## Search over strain along [1-100] under uniaxial stress for a target minimum optical phonon frequency of BN (P-6m2)

The question addressed was at what strain along [1-100] under uniaxial stress the minimum optical phonon frequency of BN (P-6m2) would be 51.60 cm⁻¹, with a tolerance of 0.50 cm⁻¹. It was answered by a series of rev-vdW-DF2 calculations in VASP. No settings other than -4.5, -3, -1.5 and 0 % could be used for the runs.

At 0 %, the initial calculation yielded 53.07 cm⁻¹. Because the opening run sat at an extreme of the range and its result exceeded the target, the search continued from the one side left open. Setting -1.5 % was tried next and yielded 51.80 cm⁻¹. As this was within the tolerance, the search stopped at that point.